10 crystals that contain tungsten are candidates. Goal: formation energy -1.342 eV/atom within 0.100 eV/atom. The formation energy of each is computed in turn with r2SCAN+rVV10 in the unnamed plane-wave code.

Previously calculated mean nearest-neighbour distances of the candidates are as follows.

```
candidate,mean nearest-neighbour distance (Å)
NbW2MoSe4S4 (P-6m2),2.49
WMo3S8 (P-6m2),2.40
Hf2VWO8 (Cmmm),1.97
WMo3Te8 (P-6m2),2.72
Li2ZrWO6 (P4/m),2.01
HfWTe2Se2 (P3m1),2.67
IrW (P4/mmm),2.75
Li2TiWO6 (P4/m),1.98
NbWSe4 (P-6m2),2.56
Cu8W (I4/mmm),2.46
```

Earlier results for crystals that contain tungsten show that those with a larger mean nearest-neighbour distance mostly have a higher formation energy. This guides the choice of candidates.

First candidate: Cu8W. Its formation energy is 0.211 eV/atom. Too high. Next is Li2ZrWO6, with the smaller mean nearest-neighbour distance of 2.01 Å, giving -2.657 eV/atom. That is too low. Next comes a crystal with a larger mean nearest-neighbour distance: WMo3S8, at 2.40 Å. It gives -1.051 eV/atom. In total, three runs were made. The wanted mean nearest-neighbour distance was expected between 2.01 Å and 2.40 Å, judging by the results and the rule that directed the search. The untried candidates all lie outside this range. The closest result belongs to WMo3S8: -1.051 eV/atom.